# BP (rock salt): choosing the share of P replaced by N to reach a target mean nearest-neighbour distance

We want to find the share of P replaced by N at which BP (rock salt) has a mean nearest-neighbour distance of 2.128 Å, give or take 0.020 Å. The runs use MACE-MPA-0 in MACE. For this question the available settings are 0, 25, 50, 75 and 100 %. Intermediate values cannot be run.

Our starting point is 0 %, which gives 2.173 Å. Because the first run already sat at the end of the range and came out too high, every remaining setting lies on one side of it. We therefore continued with 25 % and obtained 2.123 Å. That is close enough to the target of 2.128 Å, and the search stops after two runs.